We want to find the pressure at which GaB3P2N2 (Pmm2) has a band gap of 0.500 eV, to within 0.005 eV. The calculations use optB86b-vdW in VASP 6.6.1. Before these calculations, the crystal structures were relaxed with a different method, rVV10. Only the settings 0, 2, 4 and 8 GPa can actually be computed here.

We start at 0 GPa and get 0.595 eV. We started at the edge of the range and landed too high. From here the search can only go one way, so we try 2 GPa. This gives 0.547 eV. From a linear estimate, the target should lie near 4.0 GPa. The closest setting available is 4 GPa, giving 0.543 eV. Still short of the target, so we push on to 8 GPa, which gives 0.498 eV. This is within the tolerance, and no further runs are needed. Interpolated between the runs, the setting for exactly 0.500 eV comes out near 7.82 GPa.